The search concerns 9 crystals of space group R-3m that contain antimony. The aim is to find one with a density of states near the Fermi level of 0.54 states/eV per atom ± 0.02 states/eV per atom, calculating the candidates one at a time with PBE in CP2K 2026.2.

Known values of mean atomic mass for the candidates are listed below.

| candidate | mean atomic mass (u) |
|---|---|
| CaAg4Sb2 | 102.2 |
| SrZrSb2 | 105.6 |
| AuSbS2 | 95.7 |
| Sb | 121.8 |
| CaGa2Sb2 | 84.6 |
| In2SbP | 95.6 |
| AlSb | 74.4 |
| CaZrSb2 | 93.7 |
| Al2SbP | 51.7 |

For crystals of space group R-3m that contain antimony, earlier results indicate that the density of states near the Fermi level is mostly lower where the mean atomic mass is higher. This serves as a guide. The first candidate is AuSbS2. Its density of states near the Fermi level comes out as 0.28 states/eV per atom. A value below the target calls for a lower mean atomic mass. The choice is AlSb, whose mean atomic mass is 74.4 u, and its result is 0.54 states/eV per atom. This crystal is the one sought, and the search ends.